The question addressed here is which of 8 crystals that contain magnesium reaches an effective electron mass of 0.262 mₑ, allowing a deviation of 0.010 mₑ. Candidates were calculated singly with PBEsol in GPAW 26.7.0. Structural relaxation was carried out beforehand with PBE, and the resulting structures were used without further change.

The minimum direct gap of each candidate is known from earlier calculations and is listed in the table below.

```
candidate    structure  minimum direct gap (eV)
MgSiO3            C2/c                    4.621
Mg2GeO4          P-3m1                    3.281
La2MgTiO6       P2_1/c                    3.200
LiMgP             Pnma                    1.048
SrMgHfTiO6        Pmmm                    2.111
Mg2ZrTiO6         Amm2                    3.046
MgAs2H4O8          P-1                    3.561
MgCd3Te2Se2       P3m1                    0.335
```

Earlier results for crystals that contain magnesium show that those with a larger minimum direct gap mostly have a larger effective electron mass. This tendency guides the choice of the next candidate.

For La2MgTiO6, the first candidate, the calculated effective electron mass is 2.170 mₑ. The value lies above the target. MgCd3Te2Se2, whose minimum direct gap is smaller at 0.335 eV, is therefore calculated next and gives 0.063 mₑ. Linear estimate from the last two results: a minimum direct gap of about 0.606 eV. The closest remaining candidate is LiMgP, at 1.048 eV. It gives 0.306 mₑ. The search ends here without a match. Going by the results so far and the rule that guided the search, the wanted crystal should have a minimum direct gap between 0.335 eV and 1.048 eV, but none of the untried candidates falls in that range. The closest result was that of LiMgP, at 0.306 mₑ.